**Dependence of the volume per atom of Hf3NbN4 (R-3m) on biaxial strain in the (0001) plane**

The biaxial strain in the (0001) plane at which Hf3NbN4 (R-3m) attains a volume per atom of 11.08 Å³, within 0.02 Å³, is sought through calculations with PBE in VASP. The runs are restricted to -3, -2, -1 and 0 %.

Initially, at 0 %, the value is 11.45 Å³. It is known that stretching a crystal usually gives it more volume. As the value obtained so far is too high, -1 % is chosen next and yields 11.32 Å³.

A linear estimate places the target at about -2.8 %. The run at the nearest setting, -3 %, yields 11.08 Å³. The target of 11.08 Å³ is thus met within the tolerance.